Using PBEsol in VASP 6.6.1, we look through 10 crystals that contain cadmium one by one for a transverse speed of sound of 2.038 km/s, within 0.030 km/s.

We already have the mean nearest-neighbour distances of all the candidates from earlier work:

```
candidate      structure  mean nearest-neighbour distance (Å)
Mg3Zn2CdSe3S3       P31m                               2.4111
CdHg2Te2Se          P3m1                               2.7345
Zn2CdHgTe4         P-42m                               2.6853
Zn3CdTe4           P-43m                               2.6598
Cd2GeSnAsP3           P1                               2.4260
Cd3SnSe4          P4/mmm                               2.8059
MgCd3S4            P-43m                               2.4770
CaCdF4            P4/mmm                               2.3439
Cd4Se3S            P-4m2                               2.5988
BeCd2Se3           I-4m2                               2.4548
```

Previous results for crystals that contain cadmium point to a trend: a larger mean nearest-neighbour distance mostly comes with a lower transverse speed of sound. The search follows this trend.

We start with Mg3Zn2CdSe3S3, which gives 2.242 km/s. The result is too high. Choosing a larger mean nearest-neighbour distance, we take MgCd3S4, whose mean nearest-neighbour distance is 2.4770 Å, and get 2.043 km/s. This is the crystal we were looking for, so the search ends here.